At which pressure does the c-axis lattice thermal conductivity at 300 K of BAsO4 (I-4) come to 33.7 W/(m K), within 0.1 W/(m K)? I answered this with calculations using PBEsol in GPAW. Only 0, 2.5, 5 and 10 GPa can be used as settings.

At 0 GPa, the first calculation yields 32.6 W/(m K).

The value from the first run, taken at an end of the range, was too low. The settings left to try all lie on the same side of it. Of these, 5 GPa is next, with a result of 34.1 W/(m K).

Drawing a straight line through the two most recent results puts the target at roughly 3.7 GPa. The nearest setting I can use is 2.5 GPa. It gives 33.7 W/(m K).

The value is within the tolerance, so the search was complete after three runs.

Below, each run mentioned in the text appears in the order in which I performed it.

| pressure (GPa) | c-axis lattice thermal conductivity at 300 K (W/(m K)) |
|---|---|
| 0 | 32.6 |
| 5 | 34.1 |
| 2.5 | 33.7 |